Using PBEsol in the unnamed code, we look for the biaxial strain in the (110) plane at which TiCu (P4/nmm) has a Drude plasma energy of 4.49 eV, give or take 0.01 eV. We can only run the calculation at -3.6, -2.4, -1.2 and 0 %.

Our first run is at 0 % and gives 4.43 eV.

A first run at the outermost setting gave a value that was too low. The only way to go from there is toward the other end, so we tried −2.4 % next and got 4.49 eV. That falls within the tolerance, which finishes the search after two runs.